# Screening crystals of space group P1 for a target longitudinal speed of sound

We have 12 crystals of space group P1 and want the one with a longitudinal speed of sound of 2.5 km/s, allowing 0.1 km/s. The longitudinal speed of sound is calculated with SevenNet-l3i5 in SevenNet 0.13.0 for one candidate at a time.

The table below lists the mean nearest-neighbour distance for each candidate, taken from earlier calculations.

| candidate | mean nearest-neighbour distance (Å) |
|---|---|
| TiGe2S2O4 | 1.8724 |
| Al2GaInSbP3 | 2.4399 |
| Si16Ge3C | 2.2636 |
| Al3Ga5Te2Se2S4 | 2.3790 |
| SiGe3N4O2 | 1.7444 |
| Mg4Si2GeSnO12 | 1.7846 |
| NaLi3B4O8 | 1.5300 |
| Mg4SiGe2SnO12 | 1.8204 |
| La9Pd5Pt | 2.9993 |
| Ga2CuAgTe2SeS | 2.4527 |
| AlGa3In2Sb3As3 | 2.5920 |
| Ga2In2SbN3 | 2.1002 |

For crystals of space group P1, a larger mean nearest-neighbour distance mostly goes with a lower longitudinal speed of sound, according to earlier results. This helps us decide which candidate to try.

First we calculate AlGa3In2Sb3As3 and obtain 3.9 km/s.

The value is too high, so we choose La9Pd5Pt, which has a larger mean nearest-neighbour distance of 2.9993 Å. The calculation gives 2.6 km/s.

We are within the tolerance now, so the search stops here with this crystal after two runs.